# Search for a target minimum direct gap among crystals that contain silicon

Using rVV10 in Quantum ESPRESSO, the minimum direct gap is calculated for candidates from a set of 14 crystals that contain silicon, one after another, until one reaches 0.294 eV within 0.060 eV. Earlier calculations give the volume per atom of each candidate, as listed in the following table.

| candidate | volume per atom (Å³) |
|---|---|
| SiPbP2 (R3m) | 26.70 |
| SiO2 (fluorite) | 8.19 |
| SiGe (zinc blende) | 22.06 |
| SnSiO4 (Cmmm) | 10.32 |
| MgSiAs2 (I-42d) | 24.44 |
| HfPtSi (half-Heusler) | 19.40 |
| YSiTe3 (P-31m) | 33.63 |
| LiAlSi (half-Heusler) | 17.65 |
| TiPtSi (half-Heusler) | 17.41 |
| SiSe2 (CdI2 type) | 22.30 |
| LiInSi (half-Heusler) | 20.92 |
| LiGaSi (half-Heusler) | 17.41 |
| SiSe2 (C222_1) | 28.68 |
| TiSi2O6 (C222) | 15.99 |

Among crystals that contain silicon, a larger volume per atom has mostly gone with a smaller minimum direct gap in earlier results, and the search makes use of this.

Starting with SiO2, the search obtains a minimum direct gap of 2.017 eV.

Since the result is above the target, a crystal with a larger volume per atom is chosen next. This is LiInSi, whose volume per atom is 20.92 Å³, and its result is 0.275 eV.

This is close enough to the target of 0.294 eV, and the search among the crystals ends here.